To find a crystal among 12 crystals that contain bismuth with an effective hole mass of 0.616 mₑ (within 0.030 mₑ), candidates were calculated one after another at the PBE+D3(BJ) level using VASP 6.6.1.

Table entries below give the minimum direct gap of each candidate as known from earlier calculations.

\begin{tabular}{lrr}
\hline
candidate & structure & minimum direct gap (eV) \\
\hline
KYTaBiO6 & P4mm & 1.7 \\
LiBiNF & R3m & 1.7 \\
BiSbSe2Br2 & P2\_1/m & 1.4 \\
Bi2Sb2Te5S & Pm & 0.4 \\
Bi2SeS2 & Pm & 0.5 \\
ScBi2SbS6 & R3m & 0.8 \\
BiSbSe2I2 & Pmn2\_1 & 1.4 \\
AuBiAsCl & R3m & 1.0 \\
TaBiC2 & R3m & 1.2 \\
Bi2Sb2Se3S3 & R3m & 0.3 \\
Sc4Bi2Te8Se & Cm & 0.5 \\
YBi2SbS6 & Cm & 1.2 \\
\hline
\end{tabular}

For crystals that contain bismuth, earlier results indicate that the effective hole mass is mostly larger where the minimum direct gap is larger. We use this to guide the choice.

A first calculation for Bi2SeS2 gives 0.288 mₑ. As the result is too low, AuBiAsCl was taken next because of its larger minimum direct gap, 1.0 eV, and it gives 0.626 mₑ. This crystal is therefore the one that was looked for, and the search ends after two runs.